### Matching a target electron affinity among films with (11-20) faces

Using PBE in VASP, we calculate the electron affinity of 12 films with (11-20) faces one after another until one reaches 1.488 eV within 0.070 eV.

Earlier calculations report the band gap of all candidates, and the table below summarises these values.

| candidate | crystal structure | film | band gap (eV) |
|---|---|---|---|
| InCuO2(11-20) | R-3m | 8.4 Å | 0.2 |
| CdZnS2(11-20) | R3m | 8.0 Å | 2.0 |
| Cd2AsBr(11-20) | P3m1 | 4.5 Å | 1.8 |
| Sr2H3I(11-20) | P-3m1 | 4.2 Å | 3.1 |
| Ge(11-20) | P6_3/mmc | 8.0 Å, H-capped | 1.4 |
| Al2Ga3As5(11-20) | R3m | 4.1 Å | 1.7 |
| Mg4Te3Se(11-20) | P3m1 | 4.5 Å | 2.9 |
| LaLu2ScO6(11-20) | – | 8 Å, Sc at the surface | 2.7 |
| GeSnSe2(11-20) | R3m | 6.2 Å | 0.6 |
| TiSiC2(11-20) | P3m1 | 6.5 Å | 0.8 |
| Al2CO(11-20) | P-6m2 | 5.2 Å | 1.7 |
| In2AsP(11-20) | P3m1 | 8.6 Å | 1.2 |

Earlier results for films with (11-20) faces show that those with a larger band gap mostly have a smaller electron affinity, and this trend guides the choice among the candidates.

The search begins with Al2Ga3As5(11-20), which yields 3.664 eV. Being above the target, this points to a crystal with a larger band gap, and Sr2H3I(11-20), at 3.1 eV, yields 1.521 eV. This crystal meets the requirement, and no further candidates need checking.